### The strain along [1-100] under uniaxial stress at which SiC (R3m) reaches a given mean nearest-neighbour distance

The runs below search for the strain along [1-100] under uniaxial stress that gives SiC (R3m) a mean nearest-neighbour distance of 1.879 Å, allowing 0.001 Å either way. They were done with EDIP in LAMMPS. Within this data set, results can only be looked up at -3, -2, -1 and 0 %.

Starting at 0 %, the calculation gives 1.889 Å. The value so far is too high. Since stretching a crystal usually moves its atoms apart, the next run uses −1 %, which gives 1.879 Å. Since this falls within the tolerance, the search is complete.